Which of 12 crystals of four elements has a degree of spin polarisation near the Fermi level of 20.3 %, within 4.0 %? We calculate the degree of spin polarisation near the Fermi level one candidate at a time with HSE06 in the unnamed code.

Below, each candidate is given with its volume per atom from prior calculations.

| candidate | structure | volume per atom (Å³) |
|---|---|---|
| KBaTi2O6 | Fm-3m | 12.3 |
| CaYFe2O5 | P4/mmm | 12.1 |
| Gd4BiSbO4 | P4/mmm | 20.6 |
| BaYFe2O5 | P4/mmm | 12.8 |
| FeCu3Se2S2 | Cmm2 | 20.8 |
| MnCoPtGe | F-43m | 14.0 |
| MnCoIrGe | F-43m | 13.2 |
| Ni2Ru2SiGe | P4mm | 12.6 |
| Sc2Zn4FeGe2 | I4/mmm | 17.4 |
| Ca2LiRuO6 | I4/m | 11.0 |
| Gd4BiSbC4 | P4/mmm | 20.7 |
| V2Co4Si3Ge | Amm2 | 12.9 |

Guided by earlier results for crystals of four elements, in which the degree of spin polarisation near the Fermi level is mostly lower where the volume per atom is larger, the search proceeds accordingly. We start with CaYFe2O5, which gives 100.0 %. Too high: the next candidate needs a larger volume per atom. Gd4BiSbO4, at 20.6 Å³, yields 1.0 %. To raise the result, the search moves to a smaller volume per atom with Sc2Zn4FeGe2 (17.4 Å³), which gives 22.9 %. With the target of 20.3 % met, this crystal is the one sought, found after three runs.